# Finding the biaxial strain in the (11-20) plane that gives Sc3GaO6 (R3) a chosen strain normal to the plane

The task is to find the biaxial strain in the (11-20) plane at which the strain normal to the plane of Sc3GaO6 (R3) reaches -2.6 %, within 0.3 %. We answer this with r2SCAN calculations in VASP. Runs are limited to -3, -1.5, +1.5 and +3 %, and no other setting can be chosen.

The search begins with a run at +1.5 %, which gives -1.3 %.

The next run uses +3 %. It was chosen because the value so far is too high and because a crystal that is stretched in a plane usually gets thinner across it. The result is -2.6 %.

The result is within the tolerance, which ends the search.